At what strain along [001] under uniaxial stress does PbS (rock salt) reach a uniaxial stress of -2.098 GPa, to within 0.200 GPa? Calculations with PET-OMat-S in UPET 0.3.1 answer this. The runs are restricted to -1.5, -0.75, +0.75 and +1.5 %. No other settings can be used.

The first run, at -0.75 %, gives -0.952 GPa. So far the result is too high, and we know that more stretching needs more tensile stress. That points to -1.5 % as the next setting. It gives -1.995 GPa. That is within the tolerance, and the search is complete.